This search concerns Ga2In2Se3S (single layer): which biaxial strain in its plane gives a film height of 5.00 Å, within 0.01 Å? Each run is a PET-OMat-S calculation in UPET. Only the settings 0, +1.2, +2.4 and +4.8 % are available, so the search is limited to these values.

The first run, at 0 %, gives 5.17 Å. The value from the first run, made at the extreme setting, is too high. With only one direction left, we take +1.2 % next. The result is 5.12 Å. A linear estimate based on the last two runs gives +4.1 %. Next is +4.8 %, the closest available setting, with a result of 4.99 Å. This meets the target of 5.00 Å within the tolerance. The search is complete.